# Which pressure gives SnPbBi2O6 (R32) the wanted mean nearest-neighbour distance

The question is at which pressure the mean nearest-neighbour distance of SnPbBi2O6 (R32) reaches 2.122 Å, within 0.001 Å. I answered it with PBEsol calculations in VASP. We can only run the calculations at 0, 2.5, 5 and 7.5 GPa.

The first run, at 0 GPa, gives 2.134 Å. The value so far is too high. Since pressure usually brings the atoms closer together, the next run was 2.5 GPa, which gave 2.128 Å. The linear estimate from the last two runs is about 5.0 GPa. The closest setting available is 5 GPa, giving 2.122 Å. That is close enough to 2.122 Å, so no further runs are needed.